Here the task is to pick, out of 12 crystals of space group Cc, one whose density is 5.55 g/cm³, within 0.10 g/cm³. Each candidate is run separately with SevenNet-0 in SevenNet.

The table lists the known mean atomic mass for each candidate.

| candidate | mean atomic mass (u) |
|---|---|
| SiGeN2O | 28.95 |
| GaAl3N4 | 25.84 |
| Cd2SeS | 83.96 |
| TiGeN2O | 32.90 |
| GaIn2P3 | 65.38 |
| TiSiP2O | 30.78 |
| Ge2N2O | 37.85 |
| BaSrIn2O5 | 59.40 |
| ReMoO5 | 51.74 |
| HfGe2N4 | 54.25 |
| Zr2SiN4 | 38.08 |
| MgZn3O4 | 35.56 |

To pick the next candidate, it helps that earlier results for crystals of space group Cc show the density mostly rising with the mean atomic mass: a higher mean atomic mass tends to mean a higher density.

A first run on HfGe2N4 yields 7.43 g/cm³.

That is too high, so a crystal with a lower mean atomic mass comes next: TiSiP2O, whose mean atomic mass is 30.78 u. It gives 2.74 g/cm³.

From a linear estimate, the target should be near a mean atomic mass of 44.84 u. Among the remaining crystals, Zr2SiN4 (38.08 u) is closest and gives 5.14 g/cm³.

Since the result is below the target, I picked ReMoO5, with a higher mean atomic mass of 51.74 u, and got 7.07 g/cm³.

After four runs, I have to report no hit. The guiding rule, together with what the runs gave, puts the mean atomic mass of the wanted crystal between 38.08 u and 51.74 u, with 5.55 g/cm³ as the aim. No candidate left untried falls there. Nearest was Zr2SiN4, with 5.14 g/cm³.